### Selecting from films with (010) faces by ionisation energy

Which of these 15 films with (010) faces has an ionisation energy of 5.563 eV, within 0.080 eV? We calculate the ionisation energy with optB88-vdW in SIESTA 5.4.2, one candidate at a time. The structures used here had already been relaxed with another method, PBE.

Earlier calculations provide the band gap for all candidates, listed here.

| candidate | crystal structure | film | band gap (eV) |
|---|---|---|---|
| MgZnO2(010) | Cm | 8.3 Å | 2.211 |
| LiLa2RuO6(010) | P2_1/c | 11.6 Å | 0.341 |
| AlGa2As2N(010) | Imm2 | 7.7 Å | 0.210 |
| Sc3InN4(010) | C2/m | 8.1 Å | 0.397 |
| TiO2(010) | Pbca | 13.9 Å | 2.233 |
| Lu2In3N5(010) | Immm | 9.5 Å | 0.194 |
| Y2ScInN4(010) | Cm | 8.4 Å | 0.836 |
| MgSiN2(010) | Pna2_1 | 13.0 Å | 3.056 |
| Al2GaP3(010) | Cc | 5.8 Å | 0.462 |
| AlGa2As3(010) | Imm2 | 12.2 Å | 1.092 |
| AlGaInP3(010) | Imm2 | 6.0 Å | 0.525 |
| ScAlGaN3(010) | Imm2 | 6.6 Å | 1.932 |
| Ta2O5(010) | Cmmm | 19.7 Å | 0.859 |
| SiGe5(010) | Imm2 | 12.1 Å, H-capped | 0.679 |
| BaGa2As2(010) | P2_1/c | 20.2 Å | 0.668 |

The search is guided by a trend seen in earlier results for films with (010) faces, where a larger band gap mostly goes with a higher ionisation energy.

The search starts at AlGaInP3(010), and the ionisation energy we obtain is 5.416 eV. We fell short, so next comes SiGe5(010), whose band gap of 0.679 eV is larger. Its result is 4.559 eV. Here the rule of thumb fails: SiGe5(010) takes us further from the target. The band gap alone does not decide the result, but we continue. To bring the result up, we pick a crystal with a larger band gap, namely ScAlGaN3(010) at 1.932 eV. The calculation gives 4.683 eV. That is too low, so we turn to a crystal with a larger band gap: MgSiN2(010), with 3.056 eV. It gives 5.575 eV. This crystal meets the target of 5.563 eV within the tolerance, so it is the one we were looking for. The search took four runs.